**Screening crystals that contain indium by band gap**

Among 9 crystals that contain indium, the aim was a band gap of 0.24 eV to within 0.06 eV. Each candidate was calculated in turn with PBE+D3 in Quantum ESPRESSO. Earlier calculations had given the mean nearest-neighbour distance for every candidate, as listed below.

| candidate | structure | mean nearest-neighbour distance (Å) |
|---|---|---|
| GaIn2P3 | Imm2 | 2.435 |
| AlIn | WC type | 3.125 |
| InP | zinc blende | 2.565 |
| InTe | P6_3/mmc | 2.827 |
| In4Se3S | P3m1 | 2.633 |
| Cs2InAgBr6 | Fm-3m | 2.977 |
| InBi | rock salt | 3.137 |
| AlInP2 | R3m | 2.414 |
| MgIn2O4 | spinel | 2.083 |

For crystals that contain indium, a larger mean nearest-neighbour distance had mostly come with a smaller band gap in earlier results, so the search followed that trend.

For the first candidate, AlInP2, the band gap came out as 1.38 eV.

This was too high, so the next candidate had a larger mean nearest-neighbour distance: Cs2InAgBr6, at 2.977 Å. It gave 0.18 eV.

This was the crystal the search had been looking for, found after two runs.